Screening films that contain silicon for a chosen work function

Among 14 films that contain silicon, I want the one whose work function comes to 4.26 eV within 0.04 eV. The work function is calculated with PBEsol in VASP, candidate by candidate. From earlier calculations I already have the mean nearest-neighbour distance of each candidate:

| candidate | crystal structure | film | mean nearest-neighbour distance (Å) |
|---|---|---|---|
| Si3GeC2(100) | I-4m2 | 6.5 Å | 1.94 |
| TiCoSi(010) | Pnma | 7.3 Å | 2.31 |
| TiNbSi4(100) | Pmma | 3.6 Å | 2.45 |
| CoNi2Si3(010) | – | 10 Å, Co at the surface | 2.29 |
| VRuSi(110) | half-Heusler | 8.0 Å | 2.38 |
| TiTaSi4(110) | F222 | 8.3 Å | 2.51 |
| CoNi2PtSi4(001) | P2_1/m | 7.7 Å | 2.30 |
| Ni4SiGe(100) | Pmn2_1 | 3.7 Å | 2.36 |
| Ta2Si(101) | I4/mcm | 9.7 Å | 2.57 |
| HfTiSi2(010) | Pmn2_1 | 6.6 Å | 2.46 |
| Co2Ni3Si5(010) | – | 8 Å, Co at the surface | 2.29 |
| Si2GeSnC2(100) | I-4m2 | 6.9 Å | 2.01 |
| Pt2SiGe(100) | Pmn2_1 | 5.4 Å | 2.41 |
| CoNiMoSi3(11-20) | R3m | 5.7 Å | 2.29 |

For films that contain silicon, earlier results suggest that the work function is mostly smaller where the mean nearest-neighbour distance is larger. I pick candidates on that basis.

I begin with CoNiMoSi3(11-20) and get 4.62 eV. Too high, so next a crystal with a larger mean nearest-neighbour distance: Pt2SiGe(100), at 2.41 Å. It gives 4.83 eV. For Pt2SiGe(100) the value went the wrong way despite its mean nearest-neighbour distance, so the rule of thumb does not hold every time. The search continues. Since the value is too high, I pick Ta2Si(101), whose mean nearest-neighbour distance is larger at 2.57 Å. Result: 4.08 eV. A straight line through the last two results puts the target at a mean nearest-neighbour distance of about 2.53 Å. Of the candidates left, TiTaSi4(110) is nearest (2.51 Å), and it gives 4.29 eV. It matches 4.26 eV within the tolerance, so this is the crystal I wanted.